# Tuning the minimum direct gap of CO2 (P4_12_12) through the thickness of a film with (001) faces

To find where the minimum direct gap of CO2 (P4_12_12) equals 6.478 eV within 0.003 eV, we vary the thickness of a film with (001) faces and calculate each setting with r2SCAN+D3(BJ) in the unnamed plane-wave code. We compute this quantity only at 4.2, 8.5, 12.7 and 16.9 Å.

A first calculation at 16.9 Å gives 6.486 eV. Because the first run sits at an extreme setting and its value exceeds the target, every remaining candidate lies on one side. The next run uses 8.5 Å and yields 6.463 eV.

The target lies between the results at 8.5 Å and 16.9 Å, so we run at 12.7 Å next, which gives 6.478 eV. The result meets the tolerance, and no further runs are needed.